## Finding the share of N replaced by As that gives GaN (wurtzite) the density I want

The question is at which share of N replaced by As the density of GaN (wurtzite) reaches 5.49 g/cm³, within 0.04 g/cm³, and PBEsol calculations in VASP are used to find it. Only 0, 16.7, 66.7, 83.3 and 100 % are available as settings for the runs.

The first run, at 16.7 %, gives 6.07 g/cm³.

The result lies above the target, and a second run at 83.3 % is needed to see which way the value moves. It comes out at 5.50 g/cm³. This is close enough to the target of 5.49 g/cm³, and the search ends after two runs.